## Target lattice parameter a for Ge3Sn (P3m1) through adjustment of the share of Ge replaced by Si

The target is a lattice parameter a of 4.15 Å for Ge3Sn (P3m1), with a tolerance of 0.01 Å. We vary the share of Ge replaced by Si and calculate each setting with r2SCAN in VASP 6.6.1. Keep in mind that calculations can be run only at 0, 16.7, 66.7, 83.3 and 100 %, so the answer has to be one of these settings.

We start at 83.3 % and obtain 4.06 Å. Since the result is too low and the direction is not yet known, a second run follows at 66.7 %, giving 4.08 Å. Still short of the target, though the direction is right. A run at 0 % gives 4.17 Å. Following a straight line through the last two runs leads to roughly 15 %. The closest available setting, 16.7 %, yields 4.14 Å. The result lies within the tolerance, which completes the search after four runs.